For Zr4HfO10 (R-3m), the pressure giving a density of 7.179 g/cm³ within 0.010 g/cm³ is sought by calculation (PBE, VASP). Available settings for the runs: 0, 3, 6 and 9 GPa. No other values can be run.

The first calculation, at 0 GPa, yields 7.007 g/cm³. So far the value is too low. The next run uses 3 GPa, chosen because pressure raises the density. It gives 7.093 g/cm³. A linear estimate gives about 6.0 GPa. Run at 6 GPa, nearest possible: 7.176 g/cm³. The target was 7.179 g/cm³, and this result is within tolerance. Done.

The table gives every run in order of execution.

| pressure (GPa) | density (g/cm³) |
|---|---|
| 0 | 7.007 |
| 3 | 7.093 |
| 6 | 7.176 |